We search 15 crystals of space group Cm that contain oxygen for one with a band gap of 1.727 eV, within 0.100 eV. One candidate at a time is calculated with LDA in SIESTA. Each candidate's formation energy is known from earlier calculations. The values are:

| candidate | formation energy (eV/atom) |
|---|---|
| Rb3TaNb2O9 | -3.002 |
| Mg3CdO4 | -2.638 |
| Ta2NbWO6 | -2.620 |
| ScAlGa2O6 | -3.028 |
| CrW3O12 | -2.350 |
| Sc2TaNbO8 | -3.572 |
| VWMo2SO7 | -2.197 |
| In4Si2GeSnO14 | -2.175 |
| Ta3NbO10 | -3.269 |
| MgGeO2 | -2.113 |
| TaNbO3 | -2.822 |
| Mg3HgO4 | -2.449 |
| TaNbAl2O8 | -3.317 |
| Mg3SnO4 | -2.610 |
| Mg3ZnO4 | -2.812 |

For crystals of space group Cm that contain oxygen, earlier results give a useful rule: when the formation energy is higher, the band gap is mostly smaller. The choice below follows this rule.

Candidate 1 is Ta2NbWO6, with a calculated band gap of 0.000 eV.

This is too low, so the next candidate should have a lower formation energy. We take TaNbAl2O8, whose formation energy is -3.317 eV/atom. It gives 3.551 eV.

Linear estimate from the last two results: formation energy about -2.959 eV/atom. The nearest remaining candidate, Rb3TaNb2O9 at -3.002 eV/atom, gives 1.764 eV.

The value is within the tolerance. This crystal is therefore the one sought, and the search ends after three runs.